For 10 films with (111) faces, the question is which one reaches a work function of 5.1 eV within 0.1 eV. One candidate after another is calculated with PBE, using Quantum ESPRESSO.

Earlier calculations give the mean nearest-neighbour distance of each candidate, as listed below.

| candidate | crystal structure | film | mean nearest-neighbour distance (Å) |
|---|---|---|---|
| In2Pt(111) | antifluorite | 11.2 Å | 2.777 |
| GaFe3(111) | Cu3Au type | 6.3 Å | 2.532 |
| LiCd(111) | Fd-3m | 15.5 Å | 2.849 |
| Ta(111) | bcc | 9.6 Å | 2.727 |
| MnZn3(111) | Cu3Au type | 8.8 Å | 2.670 |
| Au(111) | bcc | 16.2 Å | 2.795 |
| CoSi2(111) | fluorite | 15.5 Å | 2.308 |
| Zr3Al(111) | Cu3Au type | 7.6 Å | 3.023 |
| ZrIr3(111) | Cu3Au type | 13.8 Å | 2.767 |
| VAg3(111) | Cu3Au type | 7.2 Å | 2.876 |

Guided by earlier results for films with (111) faces, in which a larger mean nearest-neighbour distance mostly came with a smaller work function, the search picks its candidates accordingly.

As a starting point, MnZn3(111) is calculated, giving a work function of 4.4 eV. The value is below the target. Moving to a smaller mean nearest-neighbour distance, the search turns to GaFe3(111) (2.532 Å), which gives 4.7 eV. The last two results, on a straight line, point to a mean nearest-neighbour distance near 2.348 Å. Among the candidates not yet calculated, CoSi2(111) (2.308 Å) lies nearest and gives 5.1 eV. In total three runs were needed to find the crystal that was looked for.